**Matching a desired electron affinity within a set of films that contain oxygen**

Among 9 films that contain oxygen, I looked for one with an electron affinity of 3.863 eV within 0.100 eV, calculating the electron affinity with HSE06@PBE in GPAW 26.7.0 for one candidate at a time. The structures used here had been relaxed with PBE in advance. Table 1 lists the band gap of each candidate, taken from earlier calculations.

```
candidate	crystal structure	film	band gap (eV)
NaNO2(010)	Imm2	13.7 Å	3.87
NbBiO4(010)	P2/c	5.7 Å	4.26
Zr2SiSnO8(100)	I-4m2	6.8 Å	4.06
ZnSnO3(100)	C2/m	19.0 Å	2.24
GeSnO4(001)	P2_1/c	5.1 Å	2.65
WPbO4(001)	I4_1/a	12.2 Å	4.63
SiGeN2O(010)	Cc	8.6 Å	3.61
SnO2(110)	I-42d	8.3 Å	3.12
SiO2(001)	P4_2/mnm	6.7 Å	4.25
```

I chose candidates using a trend seen in earlier results for films that contain oxygen: those with a larger band gap mostly have a smaller electron affinity. The first candidate was SiO2(001), for which I obtained an electron affinity of 4.111 eV. That is too high. Moving to a larger band gap, I calculated NbBiO4(010), whose band gap is 4.26 eV, and found 3.859 eV. The crystal thus meets the criterion, and the search was complete after two runs.